This search looks for the biaxial strain in the (111) plane at which the volume per atom of CsPbCl3 (cubic perovskite) comes to 35.21 Å³, within 0.03 Å³. Each run uses PBEsol in VASP 6.6.1. Only the values -1.6, -0.8, 0, +0.8 and +1.6 % can be sampled in the calculations.

The starting point is +0.8 %. It gives 35.54 Å³.

The value so far is too high. We know that stretching a crystal usually gives it more volume. The next run therefore used 0 %. It gave 35.37 Å³.

A linear estimate from the last two runs puts the target near -0.75 %. The closest setting is -0.8 %. It gives 35.20 Å³.

This meets the target of 35.21 Å³ within the tolerance. The search ends.